# Control of the mean nearest-neighbour distance of Ti3CN2 (Immm) by biaxial strain in the (001) plane

The question was at which biaxial strain in the (001) plane the mean nearest-neighbour distance of Ti3CN2 (Immm) comes to 2.06 Å, within 0.01 Å. We answered it with GFN1-xTB calculations in tblite. The accessible settings are restricted to -2.4, -1.6, -0.8 and 0 %.

The first run, at 0 %, gave 2.11 Å. So far the result is too high. It is known that stretching a crystal usually moves its atoms apart. The search therefore moves to -0.8 %. There the value is 2.09 Å. The direction was right, but the step too small. We therefore continued to -1.6 % and obtained 2.08 Å. The last step went the right way but not far enough, so the next run was at -2.4 %, further on. It gave 2.06 Å. This meets the tolerance. In total, the search required four runs.